Target: a density of 8.453 g/cm³ for HfPtTe2Se2 (P2/m), within 0.070 g/cm³. Setting varied: pressure. Method: MACE-MPA-0 in MACE. Values are available at 0, 1.5, 3 and 6 GPa. Other settings have no entries.

Run 1 is at 0 GPa. The result is 7.861 g/cm³.

So far the result is too low. We know that pressure raises the density. This points to 1.5 GPa, which gives 8.441 g/cm³. The result is within the tolerance, so no further run is needed.